## Screening crystals of space group P2/m by maximum zone-centre phonon frequency without LO shift

This part records a search among 13 crystals of space group P2/m for a maximum zone-centre phonon frequency without LO shift of 170 cm⁻¹, within 20 cm⁻¹. Each candidate was calculated on its own with MACE-MPA-0 in MACE 0.3.16. The table below lists the volume per atom of each candidate, taken from earlier calculations.

```
candidate,volume per atom (Å³)
La4Te3O3,25.68
NaLiNi2O4,9.26
Al8CoNi4Pt,13.62
Co2PtRuSi8,14.33
SrLi8MgB4O12,10.25
AlInCu2O4,12.27
ZrHfNb2O8,10.88
SrTaZn4Sb4,23.02
MnFe2Ni3,11.55
TaNb7C8,11.39
AlCu5,12.38
Fe2NiPt,12.88
HfPtP2Cl2,20.28
```

For crystals of space group P2/m, the earlier data suggest a pattern: the volume per atom and the maximum zone-centre phonon frequency without LO shift mostly move in opposite directions. So when I needed a lower maximum zone-centre phonon frequency without LO shift, I looked at candidates with a larger volume per atom.

The first candidate was AlCu5. Its maximum zone-centre phonon frequency without LO shift came out as 290 cm⁻¹.

To bring the value down, I turned to a crystal with a larger volume per atom. That was Al8CoNi4Pt, at 13.62 Å³, which gave 364 cm⁻¹.

Al8CoNi4Pt did not follow the rule of thumb: its result moved away from the target. So the volume per atom is only part of the picture, and the search continued. Since the result was too high, the next candidate needed a larger volume per atom. I chose Co2PtRuSi8, with 14.33 Å³, and got 356 cm⁻¹.

Too high. I picked HfPtP2Cl2 next, with a larger volume per atom of 20.28 Å³, and obtained 329 cm⁻¹.

Since the result was too high, the next candidate needed a larger volume per atom. I chose SrTaZn4Sb4, with 23.02 Å³, and got 165 cm⁻¹.

That matches the target of 170 cm⁻¹ within the tolerance, which makes this crystal the one sought. The search took five runs.